Here is how I looked for the share of Se replaced by I that brings the distance to the site's neighbours of As2Se3 (sheet) to 2.7947 Å, within 0.0050 Å. All runs used PBEsol in GPAW. Runs are possible at 0, 5.56, 8.33 and 16.67 % and at no setting in between.

The first run, at 0 %, gave 2.4284 Å. After the first result came back too low at an end of the range, the search could only go one way. 5.56 % was next in line and returned 2.7795 Å. Since the last step moved toward the target without reaching it, I continued to 8.33 % and got 2.8047 Å. Neither of the adjacent settings 5.56 % and 8.33 % gets within the tolerance, although 2.7947 Å lies between what they give. The best of them is 8.33 %, with 2.8047 Å. By linear interpolation the target would be reached at about 7.2 %, which is not one of the available settings.